## Finding the pressure that gives W3Mo5N8 (P-6m2) the lattice parameter c we want

For W3Mo5N8 (P-6m2), we look for the pressure that brings the lattice parameter c to 22.9255 Å, within 0.0090 Å. Each run uses PET-MAD-S 1.6 in UPET 0.3.1. Here the calculations cover 0, 2, 4 and 8 GPa and no other settings.

Running first at 4 GPa, we get 22.8836 Å. Right now we are too low. Here the physics helps: pressure usually shortens the lattice parameters. That points us to 2 GPa, which gives 22.9287 Å. We are within the tolerance now, so we can stop. In total it takes two runs. An interpolation between the runs gives about 2.14 GPa for exactly 22.9255 Å.